Selecting among crystals of space group P4/mmm by maximum zone-centre phonon frequency without LO shift

This section identifies which of 10 crystals of space group P4/mmm reaches a maximum zone-centre phonon frequency without LO shift of 415 cm⁻¹ to within 20 cm⁻¹. Each candidate is calculated in turn with PET-MAD-S 1.6 in UPET 0.3.1.

For each candidate, the mean nearest-neighbour distance from earlier calculations is given below.

```
candidate   mean nearest-neighbour distance (Å)
InPt6P                                    2.736
Rb2AgBiCl6                                2.821
HgSnTeS                                   2.848
CdSnSeS                                   2.857
LaPd2Sn                                   3.045
BaHfAl2O6                                 1.993
K2TaNbO6                                  2.162
CsNaF2                                    2.794
Al5RuW2                                   2.680
NbPtRh2                                   2.744
```

Among crystals of space group P4/mmm, a larger mean nearest-neighbour distance mostly goes with a lower maximum zone-centre phonon frequency without LO shift, according to earlier results. The search uses this trend.

1. For Rb2AgBiCl6, the first candidate, the maximum zone-centre phonon frequency without LO shift comes out as 250 cm⁻¹.
2. This is below the target, so a crystal with a smaller mean nearest-neighbour distance is next: Al5RuW2, with 2.680 Å. It gives 378 cm⁻¹.
3. The value is too low. We therefore turn to K2TaNbO6, whose mean nearest-neighbour distance is smaller at 2.162 Å, and obtain 730 cm⁻¹.

The search ended without a match. The results so far and the rule that guided the search place the wanted crystal at a mean nearest-neighbour distance between 2.162 Å and 2.680 Å, but none of the untried candidates falls in that range. The closest value came from Al5RuW2, at 378 cm⁻¹.